This search targets a minimum direct gap of 3.8 eV, within 0.1 eV, among 10 crystals of two elements. Each candidate is calculated separately with PBEsol in GPAW 26.7.0. The structures used here were obtained from an earlier relaxation with PBE. Each candidate's mean atomic mass, known in advance, is given in the table.

```
candidate,structure,mean atomic mass (u)
SnO2,rutile,50.24
TiO2,P2_1/c,26.62
Sc2O3,R-3c,27.58
Si3Sn,R3m,50.74
Si3Ge,R3,39.22
HgSb4,P2_1/c,137.53
Nb2O5,Cmmm,37.97
K2Te,antifluorite,68.60
Si3Ge,Pmma,39.22
SiC,wurtzite,20.05
```

Guided by earlier results for crystals of two elements, in which the minimum direct gap is mostly smaller where the mean atomic mass is higher, the search proceeds accordingly.

We start with HgSb4, which gives 0.7 eV. The value is too low. Next comes K2Te, with a lower mean atomic mass of 68.60 u, giving 1.9 eV. Too low: the next candidate needs a lower mean atomic mass. SiC, at 20.05 u, yields 3.8 eV. After three runs, this crystal is identified as the one sought.